### Finding the biaxial strain in the (10-10) plane that gives LiOsO3 (R-3c) a target density

Search over biaxial strain in the (10-10) plane for LiOsO3 (R-3c), target density 8.22 g/cm³ within 0.02 g/cm³, using PET-MAD-S 1.6 in UPET 0.3.1. Choice of setting is restricted to -1.5, 0, +1.5 and +3 %.

At 0 % the result is 8.36 g/cm³. The result so far is too high, and stretching a crystal usually lowers its density. +3 % is therefore next and gives 8.08 g/cm³. The last two points, joined by a straight line, give about +1.5 %. Closest available is +1.5 %, giving 8.22 g/cm³. The target of 8.22 g/cm³ is met within tolerance, so the search stops here.